Our goal is a density of 6.602 g/cm³ for Ge2Bi2Te5 (Cm), within 0.005 g/cm³, and the setting we can change is the strain along [100] under uniaxial stress. We find it by running r2SCAN calculations in VASP 6.6.1. We cannot choose any setting we like here. The only ones we can run are 0, +0.75, +1.5 and +2.25 %.

Our first calculation is at +2.25 %, and the result is 6.535 g/cm³.

The value so far is too low. We know that stretching a crystal usually lowers its density, so the next setting should lie on the side this points to. We try +0.75 %, which gives 6.601 g/cm³. That result lies within the tolerance, and we can stop here. The search took two runs.